**The strain along [001] under uniaxial stress at which MgCdW2O8 (P2) attains a chosen density**

The aim here is to find the strain along [001] under uniaxial stress at which MgCdW2O8 (P2) has a density of 7.506 g/cm³ to within 0.004 g/cm³. We address this with PET-MAD-S 1.6+D3(BJ) in UPET 0.3.1. Runs are available at 0, +1.2, +2.4 and +3.6 % and at no other settings.

Beginning at 0 %, we find 7.537 g/cm³. The value so far is too high. Since stretching a crystal usually lowers its density, the next run moved to +1.2 %, which gave 7.507 g/cm³. The result falls within the tolerance, so this setting is the one we keep.